Finding the share of Te replaced by Se that gives Li3TlTe3 (Pm-3m) a chosen density

I want to find the share of Te replaced by Se at which Li3TlTe3 (Pm-3m) has a density of 4.81 g/cm³, within 0.02 g/cm³. For this I use PBEsol in VASP 6.6.1. For this question I work with the settings 0, 33.3, 66.7 and 100 % only, because those are the ones at which a run can be done.

I begin at 33.3 %, which gives 4.76 g/cm³. The result lies below the target, and a second run is needed to find the direction. At 66.7 % it comes out at 4.68 g/cm³.

A linear estimate based on the last two runs points to about 12 %. At 0 %, the nearest available setting, the result is 4.84 g/cm³. I cannot reach 4.81 g/cm³ with the settings available. The neighbours 0 % and 33.3 % bracket it without either being within the tolerance. My best choice is 0 %, with 4.84 g/cm³, and a straight line between the two results suggests about 12 %.